# Search among crystals that contain nitrogen for a target band gap

We require a crystal, from 10 crystals that contain nitrogen, whose band gap is 2.221 eV (tolerance 0.090 eV). Each candidate is calculated in turn with VASP at the PBEsol level. The mean nearest-neighbour distance of each candidate is known from earlier calculations and is listed below.

| candidate | mean nearest-neighbour distance (Å) |
|---|---|
| Y2Sc6AlInN10 (Pm) | 2.229 |
| ScNbI2N2 (P-6m2) | 2.268 |
| Al2InSbN4 (Pm) | 1.960 |
| InN (zinc blende) | 2.160 |
| Zr3Ge3N8 (R3) | 1.898 |
| Sc2InN3 (Cmcm) | 2.134 |
| Al6GaInN8 (C2/m) | 2.012 |
| LuCuBrN (P3m1) | 2.120 |
| GaIn2Sb2N (I-4m2) | 2.432 |
| MnTlCuN2 (P-4m2) | 2.134 |

For crystals that contain nitrogen, previous results indicate that the band gap is mostly smaller where the mean nearest-neighbour distance is larger. The choice of the next candidate follows this trend.

Starting with Sc2InN3, the band gap comes out at 1.268 eV.

This is below the target, so a crystal with a smaller mean nearest-neighbour distance was chosen next: Al2InSbN4, whose mean nearest-neighbour distance is 1.960 Å. It gives 0.197 eV.

Al2InSbN4 went the wrong way, against the expected trend. Evidently the mean nearest-neighbour distance does not decide the matter alone. Next comes Zr3Ge3N8, chosen for its smaller mean nearest-neighbour distance of 1.898 Å because the last result was too low, and it yields 2.216 eV.

This crystal meets the requirement, and no further candidates need checking.